For Ti2Sn (P6_3/mmc), the lattice parameter a should come to 4.5875 Å, within 0.0050 Å, and the task is to find the pressure that does this. Calculations are made with PBEsol in GPAW. The setup allows runs at 0, 2.5, 5, 7.5 and 10 GPa, with no settings in between or beyond these.

Starting at 0 GPa, the calculation gives 4.6892 Å.

The value so far is too high. Since pressure usually shortens the lattice parameters, the next run moves to 2.5 GPa, which gives 4.6607 Å.

Linearly, the last two runs point to about 8.9 GPa. The run at 10 GPa, as close as the settings allow, gives 4.5869 Å.

The result is within the tolerance, so no further runs are needed. The search took three runs in total.